The question was which of 10 crystals of space group P4_2/mmc had an elastic constant C11 of 117.98 GPa, within 5.00 GPa. The elastic constant C11 was calculated for one candidate at a time with MACE-MPA-0 in MACE 0.3.16.

Earlier calculations had provided the volume per atom for every candidate. These values are given in the following table.

```
candidate   volume per atom (Å³)
BaSrZrPbO6                15.585
BaSrHfTiO6                13.602
PtS                       19.085
CuSe                      21.178
MnPtSn                    20.551
NbNiSi                    15.343
CuO                       11.189
MnPtBi                    22.119
BaSrHfPbO6                15.255
CuS                       18.026
```

For crystals of space group P4_2/mmc, a larger volume per atom had mostly coincided with a lower elastic constant C11 in earlier results, so candidates were selected with this in mind.

First, CuO was calculated, with a result of 175.93 GPa. Since the result was too high, the next candidate was chosen with a larger volume per atom. This was BaSrHfTiO6 (13.602 Å³), which gave 302.17 GPa. For BaSrHfTiO6 the result went the wrong way, which showed that the volume per atom alone did not determine the outcome. The search was nevertheless continued. Since the result was too high, the next candidate was chosen with a larger volume per atom. This was MnPtBi (22.119 Å³), which gave 120.08 GPa. The search therefore ended with this crystal, which came within the tolerance of the target.